The target is a band gap of 2.29 eV, within 0.09 eV. The candidates are 9 crystals that contain gallium. One candidate at a time is calculated with HSE06@PBE in GPAW 26.7.0. Before these calculations, all structures were relaxed with r2SCAN.

Already known for all candidates is the mean atomic mass. It appears in the table.

| candidate | structure | mean atomic mass (u) |
|---|---|---|
| Al2GaBAs4 | Cm | 54 |
| AlGaIn2P4 | Cm | 56 |
| LiGaSe2 | I-42d | 59 |
| Al3Ga2In3N8 | Pm | 42 |
| AlGa2Sb3 | Cm | 89 |
| Ga2CdO4 | spinel | 45 |
| Ga2CdSe4 | I-4 | 81 |
| Al2Ga3InAs6 | Cm | 69 |
| Ga2AsP | R3m | 61 |

Among crystals that contain gallium, a higher mean atomic mass mostly goes with a smaller band gap. This rule comes from earlier results. It is used to pick the next candidate. The search starts with Ga2AsP. The result is 1.78 eV. The result falls short. Next comes Al2GaBAs4, with a lower mean atomic mass of 54 u. The calculation gives 0.93 eV. The step to Al2GaBAs4 went the wrong way. The rule of thumb does not always hold. The mean atomic mass is one factor among others. A result that is too low calls for a lower mean atomic mass. The candidate Al3Ga2In3N8 has 42 u. It yields 2.27 eV. With this result the search is complete after three runs. This crystal is the answer.